My question here is which of 10 crystals of three elements reaches a transverse speed of sound of 3.95 km/s, with a tolerance of 0.08 km/s. I answered it by calculating candidates one after another with PBE+D3(BJ) in VASP. From earlier calculations, the volume per atom of each candidate is already known. I list these values in the following table.

\begin{tabular}{lr}
\hline
candidate & volume per atom (Å³) \\
\hline
In4SeS3 (P1) & 23.9 \\
Sr3MgO4 (Pm-3m) & 15.7 \\
NaMgF3 (cubic perovskite) & 12.0 \\
Hg3SeS2 (C2) & 24.5 \\
GaBP2 (R3m) & 15.6 \\
SrCaH4 (P4/mmm) & 14.5 \\
Sb4Te3Se3 (P2/m) & 28.9 \\
Al3GaSb4 (P-43m) & 29.1 \\
YAlO3 (P3m1) & 12.0 \\
Mg2AsBr (R3m) & 27.9 \\
\hline
\end{tabular}

Among crystals of three elements, a larger volume per atom has mostly gone together with a lower transverse speed of sound in earlier results, and I let this guide my choice.

A first calculation, for In4SeS3, gives 1.89 km/s. Since the value falls short of the target, the next candidate should have a smaller volume per atom. I chose NaMgF3 (12.0 Å³) and obtained 3.96 km/s. With 3.96 km/s, NaMgF3 lies within the tolerance of the target, and the search ends after two runs.